### Tuning the volume per atom of Ti2NbCN2 (P-3m1) by biaxial strain in the (0001) plane

The aim was to find the biaxial strain in the (0001) plane at which Ti2NbCN2 (P-3m1) attained a volume per atom of 9.751 Å³ within 0.030 Å³. Calculations were performed with PBEsol in Quantum ESPRESSO. Only the settings -4.5, -3, -1.5 and 0 % were available for the calculations.

A first calculation was performed at 0 % and yielded 9.910 Å³. The next step followed from the fact that stretching a crystal usually gives it more volume. Given that the value so far was too high, -3 % was evaluated and produced 9.571 Å³. A linear estimate based on the last two runs gave about -1.4 %, and the next calculation was made at the nearest setting, -1.5 %. It gave 9.737 Å³. This met the target of 9.751 Å³ within the tolerance, completing the search after three runs.